Matching a set mean nearest-neighbour distance within a group of crystals that contain tin

Goal: a mean nearest-neighbour distance of 2.46 Å ± 0.04 Å among 12 crystals that contain tin. Candidates are calculated one by one (PBEsol, VASP).

Already available for all candidates is the mean atomic mass:

| candidate | structure | mean atomic mass (u) |
|---|---|---|
| Cu2Ag3PdSn2 | R3m | 99 |
| LiPd2Sn | Heusler | 85 |
| Si4Ge3Sn | P-43m | 56 |
| Cd2GeSnAsP3 | Pc | 73 |
| Si4GeSn2PbO16 | Cm | 37 |
| Zr3Hf3AlSn | R-3 | 119 |
| BaTi2SnO6 | Fm-3m | 45 |
| CoCu2SnS4 | I-42m | 54 |
| TaSnTe2S2 | Imm2 | 103 |
| SnPbBiSbCl2O4 | Cm | 79 |
| Ge9Sn4Pb3 | P3m1 | 109 |
| SnH5CBr3N2 | Amm2 | 34 |

In earlier results for crystals that contain tin, mean atomic masses and mean nearest-neighbour distances mostly rise together, a higher mean atomic mass going with a larger mean nearest-neighbour distance. This guides the choice.

CoCu2SnS4 comes first and yields 2.25 Å. Too low. Next is Cd2GeSnAsP3, whose mean atomic mass is higher (73 u). Result: 2.43 Å. So this crystal is the one sought.